### Finding the biaxial strain in the (0001) plane that gives NiPtTe2 (R3m) the wanted volume per atom

So, for NiPtTe2 (R3m), we're looking for the biaxial strain in the (0001) plane where the volume per atom comes out at 21.14 Å³, within 0.02 Å³. Each run is a PET-OMAD-S calculation in UPET. Our options for the calculation are -1.6, -0.8, 0, +0.8 and +1.6 %. Any answer has to be one of these.

Starting with 0 %, the result is 20.90 Å³.

So far the result is too low. We know that stretching a crystal usually gives it more volume. That points us to +1.6 %, which comes out at 21.14 Å³.

That is within the tolerance, so we stop.